### Searching crystals that contain thallium for a target effective hole mass

The search asks which of 8 crystals that contain thallium has an effective hole mass of 0.40 mₑ, within 0.01 mₑ. The effective hole mass is calculated with r2SCAN in VASP 6.6.1, one candidate at a time. The crystal structures used here had already been relaxed with PBE before these calculations were run.

The following table lists the candidates together with their minimum direct gap, which earlier calculations had already provided.

| candidate | minimum direct gap (eV) |
|---|---|
| GaInTl2Se4 (I-42m) | 1.037 |
| YTlSeS (R3m) | 2.744 |
| LaLuTl2S4 (C2/m) | 2.038 |
| LuTlSeS (R3m) | 2.706 |
| AlTlH4 (P4/mmm) | 3.371 |
| Tl2BrCl (P4/mmm) | 2.491 |
| AlTlH4 (C2/c) | 1.865 |
| LaTlSeS (R3m) | 2.823 |

Since earlier results for crystals that contain thallium show that those with a larger minimum direct gap mostly have a smaller effective hole mass, the minimum direct gap served as a guide in choosing the next candidate.

The search starts with LaTlSeS, whose effective hole mass comes out at 0.42 mₑ. To bring the value down, the search turns to AlTlH4 (P4/mmm), which has a larger minimum direct gap of 3.371 eV. Its result is 0.40 mₑ. This crystal is therefore the one the search was looking for, found after two runs.